# Search over pressure for a target lattice parameter c in Mg3ZnO4 (R-3m)

At which pressure does Mg3ZnO4 (R-3m) reach a lattice parameter c of 29.394 Å, to within 0.030 Å? This is settled by SevenNet-l3i5 calculations run in SevenNet 0.13.0. We can run at 0, 3, 6 and 9 GPa, with nothing in between.

Starting point 0 GPa yields 29.581 Å. With the value too high and the fact that pressure usually shortens the lattice parameters, 3 GPa is the next setting to run. It yields 29.382 Å.

That is within tolerance, so the search stops here. An exact 29.394 Å would lie at roughly 2.82 GPa, by interpolation between the runs.